We seek the share of Cl replaced by H that brings the maximum zone-centre vibration frequency of LiCl (rock salt) to 772.24 cm⁻¹. The tolerance is 40.00 cm⁻¹. Calculations use PBEsol in Quantum ESPRESSO 7.5. Calculations are available only at 0, 25, 75 and 100 %.

We start at 0 %. This gives 241.79 cm⁻¹.

The search began at an end of the available settings. That result falls short of the target. The next candidate is 75 %, on the only side left. It yields 766.69 cm⁻¹. It matches the target of 772.24 cm⁻¹ within the tolerance. No further runs are needed.